**Reaching a chosen density in TiZnO3 (R-3) by adjusting biaxial strain in the (0001) plane**

For TiZnO3 (R-3), we search for the biaxial strain in the (0001) plane that yields a density of 4.86 g/cm³, allowing a deviation of 0.01 g/cm³. Each trial is a calculation with PET-OMat-S in UPET 0.3.1. The settings available for the runs are limited to -1.2, 0, +1.2 and +2.4 %.

At 0 %, the initial run gives a value of 5.00 g/cm³. The result up to this point is too high. It is known that stretching a crystal usually lowers its density, so the setting has to be shifted accordingly, and with +1.2 % the calculation gives 4.93 g/cm³. A straight line through the last two runs reaches the target at about +2.4 %. The nearest available setting is +2.4 %, and there the result is 4.86 g/cm³. The result is close enough to the target value of 4.86 g/cm³ to fall within the tolerance, and the search is complete after three runs.